Which of the films that contain silicon has the work function we need

The question was which of 12 films that contain silicon has a work function of 3.0 eV, to within 0.1 eV. I calculated the work function for one candidate at a time with r2SCAN in the unnamed code.

Here are the mean nearest-neighbour distances of the candidates, as known from previous calculations:

```
candidate,crystal structure,film,mean nearest-neighbour distance (Å)
TiRu2Si(110),Heusler,6.3 Å,2.524
HfVSi4(010),Amm2,3.6 Å,2.412
Si2GeSnC2(100),I-4m2,5.2 Å,2.014
TiPdSi2(010),Pmc2_1,9.5 Å,2.419
TaWSi4(010),Cmmm,15.9 Å,2.571
NiRu2Si6(100),Immm,5.8 Å,2.339
Co2CuAuSi4(010),–,"11 Å, Au at the surface",2.297
W2MoSi6(100),C2/m,11.7 Å,2.543
CoNi2Si6(100),I4/mmm,5.7 Å,2.293
SiSn2C(11-20),R3m,7.7 Å,2.116
NiPdSi2(001),P2_1/m,11.8 Å,2.307
BaSi2(10-11),P6/mmm,8.7 Å,2.723
```

Among films that contain silicon, a larger mean nearest-neighbour distance usually goes with a smaller work function, at least in earlier results. That steered which candidates I picked.

TiPdSi2(010) was calculated first and gave a work function of 4.7 eV.

Since the result is above the target, I picked BaSi2(10-11), whose mean nearest-neighbour distance is larger, at 2.723 Å. It came out at 3.0 eV.

This crystal fits the target, so no further candidates needed checking.